The question is at which biaxial strain in the (11-20) plane the band gap of Ge2SiN4 (R3m) reaches 1.487 eV, within 0.030 eV. I answered it with PBEsol calculations in VASP. The only settings I can do runs at are 0, +1.5, +3 and +4.5 %.

At +1.5 % the first calculation gives 1.697 eV. That is too high, and one run doesn't tell me which way to go, so I made a second run at 0 %. It gives 1.902 eV.

The straight line through the last two results hits the target around +3.0 %. The closest setting is +3 %, and that gives 1.497 eV. That falls inside the tolerance, and the search took three runs in total.